Which of 11 crystals that contain mercury has an elastic constant C11 of 93 GPa, within 2 GPa? We calculate the elastic constant C11 for one candidate at a time, with Stillinger-Weber in LAMMPS 22 Jul 2025.

The mean nearest-neighbour distance of every candidate is already known from earlier calculations. Here they are.

```
candidate     structure  mean nearest-neighbour distance (Å)
Cd5HgTe6           P3m1                                 2.80
Cd2Hg6Te6SeS        R3m                                 2.68
Hg3SeS2            P31m                                 2.55
Cd2Hg5Se7           R3m                                 2.63
Cd4HgTe5            I-4                                 2.80
HgCdTe2           P-4m2                                 2.80
Zn3CdHgS5           R3m                                 2.38
CdHg6Te4Se3         R3m                                 2.70
Hg8Te2Se3S3        P3m1                                 2.60
Zn3Cd2HgSe6        P3m1                                 2.51
Hg3SeS2            P3m1                                 2.55
```

The choice follows a trend seen in earlier results for crystals that contain mercury. In these crystals, the elastic constant C11 mostly falls as the mean nearest-neighbour distance rises. A larger mean nearest-neighbour distance usually means a lower elastic constant C11.

Hg8Te2Se3S3 comes first. It gives 74 GPa.

That is too low. So the next crystal should have a smaller mean nearest-neighbour distance. We pick Zn3Cd2HgSe6, with 2.51 Å. It gives 108 GPa.

Too high. Hg3SeS2 (P31m) has a larger mean nearest-neighbour distance, namely 2.55 Å, so it comes next. It gives 94 GPa.

That matches the target of 93 GPa. The search ends here, after three runs.